Among 11 crystals that contain indium, one with a transverse speed of sound of 2.8 km/s, within 0.1 km/s, is sought. Calculations use SevenNet-l3i5 in SevenNet 0.13.0, for one candidate at a time.

Each candidate is listed below with its known mean atomic mass.

```
candidate             structure  mean atomic mass (u)
ScAlGaInO6                   Cm                    35
AlInO3         cubic perovskite                    38
In3WMo2O12                 C2/m                    51
GaInN2                    P-4m2                    53
YSc2In2N5                  Imm2                    48
Nb6InSn                    Pm-3                    99
YSc2InN4                 I4/mmm                    44
AlIn3O6                      R3                    47
Ga4In4SbAs6P                 Pm                    84
Al2GaIn5As2P6                Cm                    65
Al2GaInTe3Se               Immm                    88
```

For crystals that contain indium, a higher mean atomic mass mostly goes with a lower transverse speed of sound. The search uses this trend to pick candidates.

For AlIn3O6, the first candidate, the transverse speed of sound is 3.3 km/s.

This is too high. So a crystal with a higher mean atomic mass is next: Al2GaIn5As2P6, with a mean atomic mass of 65 u. It gives 2.8 km/s.

The crystal matches the target within the tolerance. The search ends.